Finding a set Debye temperature among crystals that contain palladium

Search over 12 crystals that contain palladium for a Debye temperature of 485.88 K, within 10.00 K. Method: PBEsol. Program: the unnamed code. One candidate per run. Known volume per atom, taken from earlier calculations, per candidate:

| candidate | structure | volume per atom (Å³) |
|---|---|---|
| Y3Zn2Pd | P4/mmm | 21.408 |
| PdPt3Se8 | R-3 | 19.239 |
| Hf4PdPt3Ge4 | P-43m | 18.910 |
| Mn4Co3Pd | P4/mmm | 11.944 |
| GaPd5P | P4/mmm | 14.465 |
| InAuPdSb | P3m1 | 20.951 |
| Sc2PdPtSb2 | P-4m2 | 20.861 |
| ThPd | Pnma | 23.543 |
| TiPdSi | P-62m | 14.499 |
| AlPd7 | Fm-3m | 14.402 |
| AuPdSnSb | P3m1 | 21.326 |
| La2CuPd | P4/mmm | 23.337 |

For crystals that contain palladium, earlier results indicate that the Debye temperature is mostly lower where the volume per atom is larger. The search uses this to decide which candidate to try.

1. First candidate: AlPd7, with 325.33 K.
2. Below the target. A smaller volume per atom is needed, so Mn4Co3Pd comes next, with 11.944 Å³. Its result is 487.15 K.

This crystal meets the target. Done.